Finding the pressure at which FeSi (P2_13) reaches a target minimum optical phonon frequency

Target: a minimum optical phonon frequency of 215.8 cm⁻¹ ± 0.4 cm⁻¹ for FeSi (P2_13). Runs with PBE in VASP vary the pressure until the target is met. Runs are possible only at 0, 2, 4, 6 and 8 GPa.

We start at 4 GPa and get 213.4 cm⁻¹. The value is too low. To learn which way it moves, we run at 2 GPa as well and obtain 211.3 cm⁻¹. The linear estimate from the last two runs is about 6.3 GPa. We run at 6 GPa, the closest available setting, and get 215.5 cm⁻¹. With this result inside the tolerance, the search ends. It takes three runs in all.